Ti2BrN2Cl (Pmm2): locating a target band gap as a function of biaxial strain in the (001) plane

This search addresses the biaxial strain in the (001) plane at which Ti2BrN2Cl (Pmm2) attains a band gap of 0.904 eV (tolerance 0.006 eV), using VASP 6.6.1 at the MS2 level. All calculations were carried out on structures previously relaxed with PBE+D3(BJ). No settings other than -1.5, -0.75, 0, +0.75 and +1.5 % were available for the calculations.

A value of 1.018 eV results from the initial calculation at -1.5 %.

The value from the first run at an extreme setting was found to be too high, which left settings on one side only. -0.75 % was taken next and gave 0.983 eV.

A linear estimate from the last two runs places the target near +0.94 %, so the closest available setting, +0.75 %, is used next and yields 0.926 eV.

The target is estimated at roughly +1.33 % by a straight line through the last two points. The calculation is performed at the nearest available setting, +1.5 %, giving 0.900 eV.

This result is within the tolerance, so the search was concluded.